Among 13 crystals of three elements, we searched for one with a mean nearest-neighbour distance of 2.00 Å, within 0.04 Å, calculating the mean nearest-neighbour distance with PET-OMat-S+D3(BJ) in UPET for one candidate at a time.

For all candidates, the mean atomic mass was available beforehand and is listed below.

| candidate | structure | mean atomic mass (u) |
|---|---|---|
| Cd4GeS6 | Cc | 64.97 |
| SnSiO4 | P2_1/c | 35.13 |
| B4PN3 | Imm2 | 14.53 |
| La3NbO7 | Cmcm | 56.51 |
| Zr3Si3N8 | P-6 | 33.57 |
| GaIn3S6 | P1 | 60.65 |
| B6SbP5 | P31m | 28.46 |
| Na3AlP2 | Ibam | 26.32 |
| Cs2SnBr6 | Fm-3m | 95.99 |
| GaIn2Sb3 | Cc | 110.77 |
| Zr4Se3S5 | P3m1 | 63.51 |
| Mg3Zn5O8 | Cm | 32.99 |
| Al3As2N | P3m1 | 40.80 |

Candidates were chosen according to earlier findings for crystals of three elements, in which a higher mean atomic mass mostly accompanied a larger mean nearest-neighbour distance.

1. For La3NbO7, calculated first, the mean nearest-neighbour distance came out as 2.17 Å.
2. The value lay above the target, and the search moved to a lower mean atomic mass. The candidate Al3As2N, with a mean atomic mass of 40.80 u, gave 2.17 Å.
3. Since the value exceeded the target, the next candidate was chosen with a lower mean atomic mass. The calculation for B6SbP5 (28.46 u) yielded 1.97 Å.

This crystal was therefore identified as the one sought, and the search ended after three runs.